Among 8 crystals that contain tellurium, we want the one that reaches an effective electron mass of 0.128 mₑ, within 0.020 mₑ. We compute the effective electron mass with rev-vdW-DF2 in VASP, one crystal after another.

Here is the minimum direct gap for each candidate, taken from earlier calculations.

```
candidate    structure  minimum direct gap (eV)
W2Mo2Te7S           Cm                    0.785
Mg4SnTeSe4         R3m                    1.375
GaTe              C2/m                    0.673
Sc2Ge2Te5        P-3m1                    0.781
Mo4Te7S             Pm                    0.738
Mg2Sc2Te2S3      P-3m1                    1.709
W4Te5Se3          P3m1                    0.885
In4TeSeS2           Cm                    0.363
```

Earlier results for crystals that contain tellurium show that those with a larger minimum direct gap mostly have a larger effective electron mass. We use that to pick which candidate to try. We begin with W4Te5Se3 and get 0.484 mₑ. Too high. We move to a smaller minimum direct gap and take GaTe, whose minimum direct gap is 0.673 eV. It gives 0.126 mₑ. This crystal meets 0.128 mₑ, and we need to look no further.